Setting the pressure to obtain a given density for Ga2SbAs (P-4m2)

Using PBE in VASP 6.6.1, we determine the pressure at which Ga2SbAs (P-4m2) attains a density of 6.679 g/cm³, to within 0.020 g/cm³. We compute this quantity only at 0, 1, 2 and 3 GPa.

The first run, at 0 GPa, gives 6.381 g/cm³. The value so far is too low. Since pressure raises the density, the next run uses 2 GPa, which gives 6.592 g/cm³. A linear estimate from the last two runs puts the target near 2.8 GPa, so we run at 3 GPa, the closest available setting, and obtain 6.689 g/cm³. The result meets the tolerance, and no further runs are needed.

The following table collects every run in the order we carried it out.

<table>
<tr><th>pressure (GPa)</th><th>density (g/cm³)</th></tr>
<tr><td>0</td><td>6.381</td></tr>
<tr><td>2</td><td>6.592</td></tr>
<tr><td>3</td><td>6.689</td></tr>
</table>